The search is for a crystal among 9 crystals of two elements whose minimum direct gap is 1.08 eV, within 0.10 eV. Candidates are calculated one at a time with LDA in ABINIT. Before these calculations, the structures were relaxed with PBE+D3(BJ).

The following table gives the known mean atomic mass of every candidate.

```
candidate	structure	mean atomic mass (u)
Bi2S3	R-3m	102.83
MgCl2	R-3m	31.74
V2O5	P-1	25.98
CuI	P3m1	95.22
Sb2S3	P-3m1	67.94
HfS2	CdI2 type	80.87
GeS2	P4_2/nmc	45.58
CuI	wurtzite	95.22
HfCl4	P2/c	64.06
```

Earlier results for crystals of two elements show that those with a higher mean atomic mass mostly have a smaller minimum direct gap. This relation guides the choice among the candidates. Sb2S3 is taken first, with a result of 0.27 eV. This is too low, so a crystal with a lower mean atomic mass comes next: GeS2, with a mean atomic mass of 45.58 u. It gives 1.03 eV. This crystal meets the target, and the search ends after two runs.